# GaS (R-3m): number of layers required for a given band gap

At which number of layers does the band gap of GaS (R-3m) come to 1.652 eV, within 0.040 eV? This is determined by calculations with PBE+D3(BJ) in GPAW 26.7.0 with local orbitals. The available settings are limited to 1, 2, 3 and 4 layers, and no runs are possible in between.

Starting at 2 layers, the result is 1.993 eV. Too high. With one point the trend is unknown, so 1 layer is tried next, giving 2.439 eV. The last step went the wrong way. The next run is on the other side, at 3 layers, and gives 1.788 eV. The last step went the right way but not far enough. The next run, at 4 layers, gives 1.667 eV. This is within tolerance of the target, and the search ends.